### Which of the crystals that contain zirconium reaches the target formation energy

Among 13 crystals that contain zirconium, we look for a formation energy of -3.57 eV/atom, within 0.10 eV/atom, and run LDA in VASP 6.6.1 on one candidate at a time.

The following table collects the mean nearest-neighbour distance of the candidates, taken from earlier calculations.

| candidate | structure | mean nearest-neighbour distance (Å) |
|---|---|---|
| ZrZnCu2S4 | I-42m | 2.28 |
| Ce2ZrSe6 | P-3m1 | 2.79 |
| ZrReTe2S2 | P-6m2 | 2.62 |
| SrZrAl2O6 | R32 | 1.94 |
| Sr2ZrTiO6 | Fm-3m | 2.12 |
| Zr2NiRuSi2 | R-3m | 2.49 |
| ZrTiCN | R3m | 2.18 |
| ZrN | zinc blende | 2.12 |
| ZrSeS | P3m1 | 2.58 |
| ZrHgIr4 | F-43m | 2.73 |
| Zr2Hf2TiN5 | I4mm | 2.18 |
| ZrVSi2 | P4/mmm | 2.53 |
| ZrO2 | Pca2_1 | 2.06 |

Earlier work on crystals that contain zirconium shows the formation energy mostly rising together with the mean nearest-neighbour distance, so candidates with a larger mean nearest-neighbour distance are expected to have a higher formation energy. The first candidate is ZrZnCu2S4, and its formation energy comes out as -0.88 eV/atom. Since the value lies above the target, we choose a smaller mean nearest-neighbour distance and calculate SrZrAl2O6 (1.94 Å), which gives -3.47 eV/atom. This crystal meets -3.57 eV/atom, and the search concludes.